Finding a crystal with a target energy above the bulk among sheets that contain bismuth

In this example we have 12 sheets that contain bismuth and want to find one whose energy above the bulk is 0.43 J/m², within 0.01 J/m². The energy above the bulk is calculated for one candidate at a time, using r2SCAN+D3(BJ) in GPAW 26.7.0.

Before we start, it helps to look at what earlier calculations tell us. The following table gives the mean nearest-neighbour distance for each candidate.

```
candidate            form  mean nearest-neighbour distance (Å)
Bi2Se3           3 layers                                 2.89
Bi2Te3       single layer                                 3.09
GeSnBi4Se8       2 layers                                 2.82
BiTeCl           2 layers                                 2.97
Bi2S3        single layer                                 2.77
BiTeI            3 layers                                 3.12
BiSbTeSe2    single layer                                 2.90
BiClO            2 layers                                 2.56
Bi2TeSe2     single layer                                 2.94
BiSbSe3          2 layers                                 2.85
Tl2Pt4Bi3I3  single layer                                 2.76
BiSbTe2Se    single layer                                 2.97
```

Earlier results for sheets that contain bismuth show that those with a larger mean nearest-neighbour distance mostly have a lower energy above the bulk, and we can use this to guide our choice.

1. For BiSbTeSe2, the first candidate, the result is 0.33 J/m².
2. To bring the value up toward the target, we pick a crystal with a smaller mean nearest-neighbour distance, namely BiClO with 2.56 Å. It yields 0.43 J/m².

With this result we have found the crystal we were after, and no further calculations are needed. In total, the search for 0.43 J/m² took two runs.